# Finding the biaxial strain in the (001) plane that gives MgAg (CsCl type) a chosen density

For MgAg (CsCl type), we look for the biaxial strain in the (001) plane that gives a density of 5.88 g/cm³, to within 0.01 g/cm³. Each run is a PBE calculation in VASP. Only the settings -1.5, 0, +1.5 and +3 % are open to calculation, and no values in between can be tried.

The search opens with a run at 0 %, which gives 5.92 g/cm³. So far the value is too high. Physics gives a clear hint here: stretching a crystal usually lowers its density. Following that hint, we move to +3 % and obtain 5.76 g/cm³. The target is caught between 0 % and +3 %. A run at +1.5 %, in between, gives 5.86 g/cm³. Linear interpolation between 0 % and +1.5 % suggests the target of 5.88 g/cm³ would be reached at about +1.0 %, but that is not one of the available settings. Neither 0 % nor +1.5 % lands within the tolerance. The closer one is +1.5 %, which gives 5.86 g/cm³.

For reference, every run from the steps above is collected in the following table, in the order in which it was made.

```
strain (%)  density (g/cm³)
0                      5.92
3                      5.76
1.5                    5.86
```